We look for the biaxial strain in the (0001) plane at which the density of Mg3TeSe2 (P3m1) reaches 3.407 g/cm³, within 0.005 g/cm³, using WC in SIESTA 5.4.2. Any run has to use one of -1.5, -0.75, 0, +0.75 and +1.5 %.

We start at 0 % and obtain 3.449 g/cm³.

The value so far is too high. Since stretching a crystal usually lowers its density, the next run uses +1.5 %, which gives 3.405 g/cm³. The target of 3.407 g/cm³ is thus met within the tolerance after two runs.